Biaxial strain in the (001) plane required for a given mean nearest-neighbour distance of AlGa3SbAs2P (Pm)

Calculations with PBEsol in VASP are used to find the biaxial strain in the (001) plane that brings the mean nearest-neighbour distance of AlGa3SbAs2P (Pm) to 2.438 Å within 0.002 Å. Only the following settings can be evaluated: -1.5, -0.75, 0, +0.75 and +1.5 %.

The first run, at 0 %, gives 2.435 Å.

With the result too low, the next setting is chosen on the side indicated by physics: stretching a crystal usually moves its atoms apart. The run at +0.75 % returns 2.443 Å. No setting is found. The target of 2.438 Å falls between the results of 0 % and +0.75 %, which are adjacent settings, and neither is within the tolerance. The result for 0 %, 2.435 Å, is the closer of the two. Linear interpolation gives about +0.28 % as the setting that would meet the target.